The aim was to find the pressure for which the volume per atom of GaCuSeO (P3m1) equals 15.68 Å³ to within 0.08 Å³. To this end, r2SCAN calculations were run with VASP 6.6.1. For this search, computations are limited to the settings 0, 2.5, 5, 7.5 and 10 GPa.

A first calculation was made at 0 GPa, yielding 17.02 Å³.

A value that is too high has been obtained up to this point. Since pressure lowers the volume per atom, the setting 5 GPa is selected next, and the result is 16.05 Å³.

A linear estimate from the two most recent runs gives about 6.9 GPa. Since 7.5 GPa is the nearest available setting, it was used. The result was 15.67 Å³.

The target of 15.68 Å³ is thus met within the tolerance, and the search is ended after three runs.

The complete sequence of runs is given in the following table.

```
pressure (GPa)  volume per atom (Å³)
0                              17.02
5                              16.05
7.5                            15.67
```